The question addressed is at which biaxial strain in the (001) plane the band gap of CrMoO6 (Amm2) reaches 1.509 eV, within 0.010 eV. This is answered by PBEsol calculations in SIESTA 5.4.2. The structures used here had been relaxed beforehand with r2SCAN. The choice of setting is confined to -1.5, -0.75, 0, +0.75 and +1.5 %, as runs cannot be performed anywhere else.

A first run was made at −1.5 %, giving 1.698 eV. As the value from the first run, made at the edge of the available settings, was too high, only settings on one side are left to be considered. The run with −0.75 % gives 1.631 eV. A linear estimate from the last two runs places the target near +0.62 %. The closest available setting is +0.75 %, where 1.511 eV was obtained. The tolerance is met, so the search is ended here.